## Screening crystals of two elements for bulk modulus

Exercise: which of 14 crystals of two elements has a bulk modulus of 108 GPa, within 10 GPa? The bulk modulus is calculated one candidate at a time with PBE in the unnamed plane-wave code. The shortest interatomic distance of each candidate is known from earlier calculations and is listed below.

```
candidate	shortest distance (Å)
CaC6 (R-3m)	1.447
K2S (antifluorite)	3.231
RuO2 (rutile)	1.955
TiSi2 (Fddd)	2.535
TiSi2 (Cmcm)	2.404
BC5 (I-4m2)	1.528
TiAl3 (I4/mmm)	2.721
ZrSi2 (Cmcm)	2.420
NaBr (rock salt)	3.018
SrF2 (fluorite)	2.536
BeO (wurtzite)	1.656
NbP (I4_1md)	2.542
TaC (rock salt)	2.238
LaN (rock salt)	2.655
```

The choice is guided by a trend seen in earlier results for crystals of two elements: a larger shortest interatomic distance mostly comes with a lower bulk modulus.

A first calculation, for NaBr, yields a bulk modulus of 19 GPa. The result falls short of the target. We therefore choose NbP, whose shortest interatomic distance is smaller (2.542 Å), and obtain 187 GPa. Linear estimate from the last two points: a shortest interatomic distance of about 2.766 Å. The closest remaining candidate is TiAl3, at 2.721 Å, which gives 106 GPa. This crystal is the one sought, and the search ends.